## Finding the number of layers that gives GaSe (P-6m2) the wanted band gap

For GaSe (P-6m2), the band gap should come to 1.5 eV, within 0.1 eV, and the task is to find the number of layers that does this. Calculations are made with PBE+D3(BJ) in VASP. The setup allows runs at 1, 2, 3 and 4 layers, with no settings in between or beyond these.

I start at 4 layers, which gives 1.1 eV.

The value from the first run, taken at an end of the range, was too low. The settings left to try all lie on the same side of it. Of these, 2 layers is next, with a result of 1.5 eV. That is close enough to the target of 1.5 eV, and the search stops after two runs.